We look for the biaxial strain in the (0001) plane that brings the mean nearest-neighbour distance of LiRuN (P6_3mc) to 2.106 Å, allowing a deviation of 0.002 Å. The runs are PBE calculations carried out in SIESTA 5.4.2. Here the available settings are 0, +0.8, +1.6 and +2.4 %, and results exist for no others.

We begin at +2.4 % and obtain 2.116 Å. We know that stretching a crystal usually moves its atoms apart. With the value so far too high, this tells us to continue with +1.6 %, and that run yields 2.105 Å. The result agrees with 2.106 Å to within the tolerance, and no further runs are needed. An interpolation between the runs puts exactly 2.106 Å at roughly +1.673 %.